Among 10 crystals that contain nickel, we calculate the maximum atomic spin moment of one candidate at a time with revPBE in FLEUR MaX-R8.1, looking for one within 0.06 μB of 2.05 μB. These calculations start from structures that had already been relaxed with another method, PBE.

Earlier calculations already give the density of states near the Fermi level of each candidate, as listed below.

| candidate | structure | DOS within 0.2 eV of the Fermi level (states/eV per atom) |
|---|---|---|
| NiO | rock salt | 0.4 |
| CoNiPt2 | Pmmm | 1.2 |
| NiAu | R-3m | 1.3 |
| FeNiIr2 | P4/mmm | 1.2 |
| InCo2Ni | I4/mmm | 1.3 |
| Fe3NiPdPt | Pmm2 | 0.6 |
| MnNiSb | half-Heusler | 0.3 |
| AlCo2Ni | I4/mmm | 1.2 |
| Fe2CoNi | Cmmm | 0.9 |
| CoNi2Pd | F-43m | 1.2 |

Among crystals that contain nickel, a higher density of states near the Fermi level has mostly gone together with a smaller maximum atomic spin moment in earlier results. That helps decide which candidate to try.

1. Our first calculation, for MnNiSb, gives 3.67 μB.
2. The value lies above the target. A crystal with a higher density of states near the Fermi level should help, so Fe2CoNi (0.9 states/eV per atom) is next, giving 2.67 μB.
3. The result is above the target, so we turn to a crystal with a higher density of states near the Fermi level, namely CoNiPt2 (1.2 states/eV per atom), which gives 2.02 μB.

This crystal fits the target of 2.05 μB, and the search ends here.